Screening crystals that contain silver by band gap

This entry searches 16 crystals that contain silver for one whose band gap is 1.604 eV to within 0.090 eV. Candidates are calculated one after another with LDA, using GPAW 26.7.0. The geometries are taken from an earlier relaxation carried out with HSE06.

For each candidate, the table gives the mean atomic mass, which is known in advance.

| candidate | structure | mean atomic mass (u) |
|---|---|---|
| Y2CuAgO4 | P-6m2 | 51.65 |
| ZnCuAgSnSe4 | I-4 | 83.92 |
| Zn2AlAgSe4 | I-42m | 72.69 |
| In2Ag2TeSe3 | C2 | 101.24 |
| Ag4WMoO8 | F-43m | 59.95 |
| AlAgHg2S4 | I-42m | 83.03 |
| ScInAg2S4 | P222_1 | 62.97 |
| ZnCuAgSnSe4 | P1 | 83.92 |
| VAg3Te4 | P-43m | 110.62 |
| CuAgHgSiTe4 | I-4 | 113.81 |
| ZnAg2SiS4 | I-4 | 54.68 |
| ZnCuAgSnSe4 | C2 | 83.92 |
| Cu2AgC3S3N3 | Cm | 34.10 |
| CdCuAgSiTe4 | I-4 | 102.79 |
| AgBF4 | Cmcm | 32.45 |
| GaAgO2 | P6_3/mmc | 52.40 |

Within crystals that contain silver, previous results suggest that a higher mean atomic mass usually comes with a smaller band gap, so the mean atomic mass serves as a guide.

1. Starting with ScInAg2S4, the calculation gives 1.143 eV.
2. That is too low, so a crystal with a lower mean atomic mass is chosen next: Y2CuAgO4, whose mean atomic mass is 51.65 u. It gives 2.211 eV.
3. A straight line through the last two results puts the target at a mean atomic mass of about 58.08 u. Of the candidates left, Ag4WMoO8 comes nearest, at 59.95 u, and gives 1.634 eV.

With this the result falls inside the tolerance, which identifies the crystal that was looked for.